Finding the pressure at which AlGaAsP (Pmc2_1) reaches a target mean nearest-neighbour distance

Here the pressure is varied until the mean nearest-neighbour distance of AlGaAsP (Pmc2_1) comes to 2.389 Å, allowing 0.001 Å either way. Each run is a PBE+D3 calculation in GPAW. Runs can be set up at 0, 0.5, 1, 1.5 and 2 GPa, but not at any setting other than these.

At 0.5 GPa the result is 2.394 Å. The value so far is too high. Since pressure usually brings the atoms closer together, the next setting to try is 1.5 GPa, which gives 2.384 Å. A linear estimate based on the last two runs suggests 1.00 GPa. The closest setting is 1 GPa, and the calculation there gives 2.389 Å. That counts as a match for the target, and the search is finished after three runs.

The full list of runs, in the order they were carried out, is below.

| pressure (GPa) | mean nearest-neighbour distance (Å) |
|---|---|
| 0.5 | 2.394 |
| 1.5 | 2.384 |
| 1 | 2.389 |